At what share of C replaced by N is the density of states near the Fermi level of HfC (rock salt) equal to 0.29 states/eV per atom, within 0.01 states/eV per atom? r2SCAN calculations in VASP 6.6.1 give the answer. Atomic positions and cells were first relaxed with LDA. Calculations can be done at 0, 25, 50, 75 and 100 % and at no other setting.

A run at 0 % yields 0.12 states/eV per atom. Starting at the extreme setting left a value that is too low. Every remaining setting lies on one side. The next run uses 50 % and gives 0.20 states/eV per atom. The last step moved toward the target but fell short. A run further on, at 75 %, gives 0.24 states/eV per atom. Still short of the target after a step in the right direction. At 100 % the result is 0.29 states/eV per atom. This is within the tolerance of the target, so the search ends.